**Selecting a crystal with a target band gap from crystals that contain gallium**

The question addressed here is which of 10 crystals that contain gallium has a band gap of 2.5 eV, within 0.1 eV. The band gap is calculated with r2SCAN+SOC in the unnamed plane-wave code for one candidate at a time. The table below gives the formation energy of the candidates, taken from earlier calculations.

```
candidate         formation energy (eV/atom)
LiGaSnS4 (I-4)                         -0.88
GaAlAs2 (P3m1)                         -0.54
Nb3Ga (Pm-3n)                          -0.24
Ga3InBAs5 (R3m)                        -0.21
GaAlP2 (P3m1)                          -0.63
GaAlN2 (P3m1)                          -1.14
GaSn (wurtzite)                         0.17
AlGa3Sb3P (Pmm2)                       -0.29
BaGa3Cu (I4mm)                         -0.39
ScGa2BN4 (P3m1)                        -0.74
```

Earlier results for crystals that contain gallium show that those with a higher formation energy mostly have a smaller band gap, and this trend guides the choice of candidates. For the first candidate, AlGa3Sb3P, the result is 0.3 eV. The result lies below the target, so the next candidate should have a lower formation energy. This is LiGaSnS4, whose formation energy is -0.88 eV/atom, and it yields 2.7 eV. From a straight line through the last two results, the target should correspond to a formation energy of roughly -0.83 eV/atom, and the nearest remaining candidate, ScGa2BN4 with -0.74 eV/atom, gives 2.5 eV. It follows that this is the crystal being looked for, found after three runs.